Biaxial strain in the (100) plane as a handle on the minimum direct gap of AlGa2InP4 (Amm2)

We look for the biaxial strain in the (100) plane at which AlGa2InP4 (Amm2) has a minimum direct gap of 2.14 eV, within 0.01 eV, using HSE06@PBE in GPAW. Before these calculations, all structures had been relaxed with PBEsol. The set of possible settings is limited to -3, -2, -1 and 0 %.

The first run, at −3 %, gives 1.66 eV. Starting from an extreme setting gave a value that is too low. That leaves settings on one side only, and the next run, with −2 %, gives 1.91 eV. A straight line through the last two runs reaches the target at about −1.1 %. The nearest available setting is −1 %, which gives 2.11 eV. The step helped but did not go far enough. At 0 %, further along, the result is 2.14 eV. This meets the target of 2.14 eV within the tolerance, so no further runs are needed. In total the search took four runs.